Task: set the pressure so that the minimum direct gap of WO3 (ReO3 type) is 2.137 eV, within 0.010 eV. Method: r2SCAN. Program: VASP 6.6.1. The choice of setting is limited to 0, 5, 10 and 20 GPa.

The first run, at 10 GPa, gives 2.114 eV. The result lies below the target. A second run at 0 GPa is needed to find the direction. It gives 2.034 eV. The last step went the wrong way. The next run is at 20 GPa, on the other side. It gives 2.176 eV. Settings 10 GPa and 20 GPa are neighbours. Their results bracket 2.137 eV, but neither lies within the tolerance. No setting in between is available. Best result: 10 GPa, with 2.114 eV. Estimate from a straight line: about 13.7 GPa.

All runs described above are given below, in order.

```json
[
  {"pressure (GPa)": 10, "minimum direct gap (eV)": 2.114},
  {"pressure (GPa)": 0, "minimum direct gap (eV)": 2.034},
  {"pressure (GPa)": 20, "minimum direct gap (eV)": 2.176}
]
```